The target is a mean nearest-neighbour distance of 1.941 Å, within 0.030 Å, among 12 crystals of space group P-6. The mean nearest-neighbour distance is obtained for one candidate at a time from PBEsol calculations in VASP 6.6.1.

The table below lists the candidates together with their mean atomic masses, which are already known.

```
candidate    mean atomic mass (u)
Ba2CuS3                        72
Ba2CuTe3                      120
Ba2FeTe3                      119
Ca3Ag3SbAsP                    75
TiCrN2                         32
TaMoN2                         76
Ba2CuSe3                       96
Ru6SiGe2                       87
Ca3Ag3As2P                     69
Mn3Co3AsP2                     53
Ti6GaSiB                       44
Hf3Zn2Ga3Co                   104
```

Earlier results for crystals of space group P-6 show that those with a higher mean atomic mass mostly have a larger mean nearest-neighbour distance. This guides the choice of candidates. The search begins with Ba2CuTe3, which gives 2.778 Å. As the value exceeds the target, the next candidate is chosen with a lower mean atomic mass. This is TiCrN2 (32 u), which yields 1.961 Å. The result matches the target of 1.941 Å, so this is the crystal that was looked for.